Calculations with r2SCAN in the unnamed code are run on 12 crystals that contain lithium, one after the other, until one has a bulk modulus of 36.5 GPa within 3.0 GPa. The volume per atom of each candidate is known from earlier calculations:

\begin{tabular}{lr}
\hline
candidate & volume per atom (Å³) \\
\hline
NaLiAl2O4 (C222\_1) & 11.5 \\
LiIn2Rh (Heusler) & 16.9 \\
LiIn2TlC2 (P-6m2) & 18.3 \\
Li8TiO6 (P6\_3cm) & 9.4 \\
LiAuGe (P6\_3/mmc) & 16.6 \\
LiInTe2 (I-42d) & 33.4 \\
LiHf2 (I4/mmm) & 20.9 \\
Li2HgSiTe4 (I-42m) & 30.6 \\
LiLu (CsCl type) & 23.8 \\
Li4Mg3Hg (Im-3m) & 19.0 \\
Li5TiAs2N (P4/mmm) & 13.7 \\
Na3LiH4 (Pm-3m) & 12.5 \\
\hline
\end{tabular}

The choice is guided by earlier results for crystals that contain lithium. In these, the bulk modulus is mostly lower where the volume per atom is larger.

First candidate: Li4Mg3Hg. Result: 29.6 GPa.

The result falls short of the target. We move to LiIn2Rh, with a smaller volume per atom of 16.9 Å³, and get 102.6 GPa.

A linear estimate from the last two results gives a volume per atom of about 18.8 Å³. The closest remaining candidate is LiIn2TlC2 (18.3 Å³), which gives 36.2 GPa.

This meets the target of 36.5 GPa. The search ends here.